# Search over biaxial strain in the (0001) plane for a set minimum direct gap of AlGaIn2O6 (R3)

The question is which biaxial strain in the (0001) plane brings the minimum direct gap of AlGaIn2O6 (R3) to 2.01 eV, within 0.02 eV. Calculations with PBE in Quantum ESPRESSO 7.5 answer it. The set of possible settings is limited to -1.6, -0.8, 0, +0.8 and +1.6 %.

Run one is at +1.6 %. It gives 1.91 eV. The first setting lay at the edge of the range. The resulting value was too low. The search could only continue in one direction. It continued with +0.8 %. The value there is 2.02 eV.

This is close enough to 2.01 eV. The search is complete. Exactly 2.01 eV corresponds to about +0.873 %, by interpolation between runs.